## Pressure required for a target Fermi velocity in Lu (hcp)

The question here is at which pressure the Fermi velocity of Lu (hcp) reaches 3.417 ×10⁵ m/s, within 0.007 ×10⁵ m/s. Calculations with PBE+D3 in CP2K are used to answer it. Only the settings 0, 0.5, 1 and 1.5 GPa can be used for the calculations.

Starting at 1 GPa, the calculation gives 3.370 ×10⁵ m/s. The value is too low, and a single run does not indicate the direction. A second run at 0 GPa therefore follows, and it gives 3.274 ×10⁵ m/s.

A linear estimate from the last two runs puts the target at about 1.49 GPa. We run the nearest available setting, 1.5 GPa, and get 3.416 ×10⁵ m/s. That is within the accepted range of the target, so the search finishes here.